# Locating a wanted surface energy among films with (11-20) faces

To find a surface energy of 0.65 J/m², within 0.07 J/m², among 11 films with (11-20) faces, we evaluate the candidates one at a time with PET-OMat-S in UPET. Earlier calculations give the mean nearest-neighbour distance of each candidate, as the table below lists.

| candidate | crystal structure | film | mean nearest-neighbour distance (Å) |
|---|---|---|---|
| Nb2CN(11-20) | P3m1 | 4.9 Å | 2.027 |
| AlIn2P3(11-20) | P3m1 | 6.2 Å | 2.454 |
| GaAlAs2(11-20) | P3m1 | 8.0 Å | 2.453 |
| NaCrSe2(11-20) | R-3m | 7.4 Å | 2.574 |
| Ga2InSb3(11-20) | P3m1 | 4.4 Å | 2.681 |
| Be2GaCo4Ge(11-20) | R-3m | 9.6 Å | 2.329 |
| Ge7C(11-20) | P3m1 | 7.6 Å | 2.288 |
| Al4InAs2P3(11-20) | R3m | 6.0 Å | 2.394 |
| Al3Ni2(11-20) | P-3m1 | 8.0 Å | 2.420 |
| MgCd4Se5(11-20) | R3m | 4.4 Å | 2.581 |
| MgZrN2(11-20) | R-3m | 6.4 Å | 2.070 |

Among films with (11-20) faces, a larger mean nearest-neighbour distance mostly goes with a lower surface energy, as earlier results show. The search uses this to pick candidates. A calculation for Ga2InSb3(11-20), the first candidate, yields 0.33 J/m². To raise the result, the next candidate is MgCd4Se5(11-20), whose mean nearest-neighbour distance of 2.581 Å is smaller. It gives 0.24 J/m². For MgCd4Se5(11-20), the value moves the wrong way despite its mean nearest-neighbour distance, which shows the limits of the rule of thumb. The search continues. Since the value is too low, the search moves to AlIn2P3(11-20), whose mean nearest-neighbour distance is smaller at 2.454 Å. Its result is 0.67 J/m². This matches the target of 0.65 J/m², and the search stops after three runs.